## Finding the biaxial strain in the (100) plane at which NbPd3 (I4/mmm) has the desired strain normal to the plane

At what biaxial strain in the (100) plane does the strain normal to the plane of NbPd3 (I4/mmm) reach −3.08 %, within 0.30 %? This is determined by calculations with PBE in CP2K 2026.2. Only the settings -2.4, -1.2, +1.2 and +2.4 % are available for runs.

The initial run at +1.2 % gives a value of −1.46 %.

The value obtained is too high. Physically, a crystal that is stretched in a plane usually gets thinner across it. The search accordingly proceeds to +2.4 %, with a result of −2.93 %.

This value meets the tolerance, and no further runs are needed.